### A search for a wanted minimum direct gap among crystals that contain indium

This search covers 14 crystals that contain indium. The target minimum direct gap is 1.4 eV, with a tolerance of 0.1 eV. One candidate at a time is calculated with G0W0@PBEsol, using VASP 6.6.1. The crystal structures had been relaxed beforehand with a different method, PBEsol.

We know the mean atomic mass of each candidate in advance. The table shows these values.

| candidate | structure | mean atomic mass (u) |
|---|---|---|
| ScInO3 | R3m | 41.6 |
| Al2GaInN4 | Pm | 36.8 |
| Al2GaInN4 | P-42m | 36.8 |
| Al2In3SbP4 | Cm | 64.4 |
| AlInP2 | P3m1 | 50.9 |
| KInS2 | R-3m | 54.5 |
| InBSbP | P3m1 | 69.6 |
| GaInAg2O4 | P2/m | 58.0 |
| GaInO3 | R3m | 46.5 |
| Al2InSb3 | I-4m2 | 89.0 |
| GaInO3 | R3c | 46.5 |
| Sc2AlInN4 | I-4m2 | 36.0 |
| AlInCu2O4 | P2/m | 41.6 |
| InAlN2 | R-3m | 42.5 |

Within crystals that contain indium, crystals with a higher mean atomic mass mostly show a smaller minimum direct gap. This comes from earlier results. It guides which candidate we try.

The first candidate is InAlN2. Its minimum direct gap comes out at 3.3 eV. Since the result is too high, the next candidate has a higher mean atomic mass. It is InBSbP, whose mean atomic mass is 69.6 u. The calculation gives 1.0 eV. A linear estimate suggests a mean atomic mass of about 64.9 u. No remaining candidate is closer to this than Al2In3SbP4, at 64.4 u. The calculation gives 1.4 eV. The value meets the target of 1.4 eV. The search ends with this crystal.